## A target formation energy among crystals of space group R3

We searched 14 crystals of space group R3 for a formation energy of -2.448 eV/atom within 0.100 eV/atom, calculating one candidate at a time with LDA in VASP. The known mean atomic mass of each candidate:

```
candidate    mean atomic mass (u)
Ga2In2Bi3F3                   105
MgTiBi2O6                      59
Li7TaS6                        30
Li7TaO6                        23
Fe4Si3Pb                       64
LiHf2BiO6                      67
Li7TaSe6                       50
Y2AlInO6                       42
Na2TaNbO6                      42
Fe3RuSn4                       93
Fe4Si3Sn                       53
ScAl2InO6                      31
Al3GaSe6                       62
LaScAlInO6                     42
```

Earlier results for crystals of space group R3 show that those with a higher mean atomic mass mostly have a higher formation energy, which guides the choice.

For Li7TaSe6, the first candidate, the result is -1.089 eV/atom. Above the target, hence Li7TaO6 next, whose mean atomic mass of 23 u is lower. Result: -2.516 eV/atom. That is within tolerance. This crystal is the one looked for, and the search ends.